TiTaW2Mo4 (P4/mmm): determination of the biaxial strain in the (001) plane required for a specified volume per atom

We require the biaxial strain in the (001) plane that brings the volume per atom of TiTaW2Mo4 (P4/mmm) to 15.73 Å³ (tolerance 0.02 Å³). Runs were made with UPET 0.3.1 at the PET-OMAD-S level. The settings that can be calculated are 0, +0.75, +1.5 and +2.25 %. Values in between cannot be run.

The first run, at 0 %, gives 15.60 Å³.
Because stretching a crystal usually gives it more volume, a value that is too low points towards +0.75 %. That setting is run next and yields 15.73 Å³.
That lies within tolerance, and no further runs are needed.